Calculations with PBEsol, run in the unnamed plane-wave code, are made one candidate at a time to find which of 12 films that contain oxygen reaches an electron affinity of 1.241 eV, within 0.100 eV.

For each candidate, the band gap is already available from earlier calculations.

| candidate | crystal structure | film | band gap (eV) |
|---|---|---|---|
| GeO2(101) | rutile | 9.7 Å | 1.8 |
| La3YO6(11-20) | P3m1 | 7.7 Å | 2.9 |
| MgTaNbO6(100) | P-42_1m | 7.1 Å | 2.8 |
| InCu3O2(0001) | R-3m | 6.5 Å | 0.9 |
| Si2N2O(010) | Cmc2_1 | 5.5 Å | 2.6 |
| Ti3Pb2O8(110) | C2/m | 5.3 Å | 2.7 |
| Ga2O3(001) | C2/m | 16.9 Å | 1.1 |
| Sr2HfSiO6(110) | Fm-3m | 5.5 Å | 1.6 |
| Ge2SnO6(001) | C2/c | 7.9 Å | 1.0 |
| CdBiBrO2(010) | P2_1/m | 8.4 Å | 2.8 |
| NbAlO4(100) | P2_1 | 9.7 Å | 2.5 |
| LiInO2(100) | I4_1/amd | 4.3 Å | 1.9 |

Within films that contain oxygen, those with a larger band gap have mostly shown a smaller electron affinity in earlier results, and this guides the search. First in line is GeO2(101), with a calculated value of 5.582 eV. This is too high, so a crystal with a larger band gap is tried next: La3YO6(11-20), whose band gap is 2.9 eV. It gives 1.250 eV. The result is close enough to 1.241 eV, so this crystal is the one the search was looking for.